**Screening of crystals of space group Pmmm for a chosen value of the maximum zone-centre phonon frequency without LO shift**

Using VASP at the LDA level, I search 10 crystals of space group Pmmm for a maximum zone-centre phonon frequency without LO shift of 265.0 cm⁻¹, with a tolerance of 10.0 cm⁻¹, calculating one candidate at a time.

I use the known mean atomic mass of the candidates, given below, to guide the search.

| candidate | mean atomic mass (u) |
|---|---|
| Zn3SiTe | 70.4 |
| VWSi2 | 72.7 |
| K2PtSeS | 76.9 |
| KPbIBrCl | 97.7 |
| FeNi2Pt | 92.1 |
| NbCoRuMo | 87.2 |
| ZrHfSi2 | 81.5 |
| TaNbSi2 | 82.5 |
| RbPbIBrCl | 107.0 |
| HfTiSi2 | 70.6 |

I guide the selection by a trend seen in earlier results for crystals of space group Pmmm: a higher mean atomic mass mostly comes with a lower maximum zone-centre phonon frequency without LO shift.

I start with KPbIBrCl, whose maximum zone-centre phonon frequency without LO shift comes out as 169.2 cm⁻¹. Too low. A crystal with a lower mean atomic mass comes next, namely NbCoRuMo at 87.2 u, which gives 275.8 cm⁻¹. The last two results, joined by a straight line, place the target at a mean atomic mass of roughly 88.3 u. I take FeNi2Pt, whose mean atomic mass of 92.1 u is closest, and obtain 260.4 cm⁻¹. This crystal is the one sought, as its value is close enough to 265.0 cm⁻¹ to meet the tolerance.